Finding the strain along [001] under uniaxial stress for a set volume per atom in Si2SnC (Fmm2)

The task is to find the strain along [001] under uniaxial stress that brings the volume per atom of Si2SnC (Fmm2) to 18.601 Å³, within 0.020 Å³. Each run uses r2SCAN in VASP. Only the settings -1, 0, +1 and +2 % are available for this search.

The first run, at 0 %, gives 18.655 Å³. The value so far is too high. Since stretching a crystal usually gives it more volume, the search moves to -1 %, which gives 18.557 Å³. The settings -1 % and 0 % are neighbours, and the target of 18.601 Å³ lies between their results, but neither result falls within the tolerance. The closest is -1 %, with 18.557 Å³. A straight line between the two results reaches the target at about -0.6 %.